Among 11 films that contain aluminium, one with an ionisation energy of 7.8 eV is sought. The tolerance is 0.1 eV. Candidates are calculated one after another with HSE06@PBE in GPAW 26.7.0. A prior relaxation with PBE provided the structures for these calculations. For each candidate, the band gap is already known from previous calculations. The table collects these values.

| candidate | crystal structure | film | band gap (eV) |
|---|---|---|---|
| Al5P4N(100) | Imm2 | 7.5 Å | 2.3 |
| Al2GaIn2P5(010) | Cm | 6.0 Å | 1.3 |
| AlInP2(11-20) | R3m | 4.0 Å | 2.8 |
| AlGaSe3(010) | Cc | 10.3 Å | 2.6 |
| HfAl2CdO6(11-20) | P-3m1 | 3.4 Å | 4.4 |
| GaAlN2(010) | Cm | 4.8 Å | 2.7 |
| Al2Ga3As3P2(100) | Imm2 | 6.0 Å | 1.0 |
| Al3Sb2As(11-20) | P3m1 | 8.6 Å | 1.4 |
| AlGa2P3(11-20) | P3m1 | 5.8 Å | 1.2 |
| AlGa2Sb3(100) | Imm2 | 8.8 Å | 1.2 |
| Al2GaAs2P(010) | Cm | 6.0 Å | 1.0 |

Among films that contain aluminium, a larger band gap mostly goes with a higher ionisation energy. The search uses this to pick candidates. The first candidate is Al2GaIn2P5(010). Its ionisation energy comes out as 5.9 eV. The value is below the target. The next candidate should have a larger band gap. HfAl2CdO6(11-20) has 4.4 eV, and it gives 7.8 eV. This is within the tolerance. This crystal is the one sought.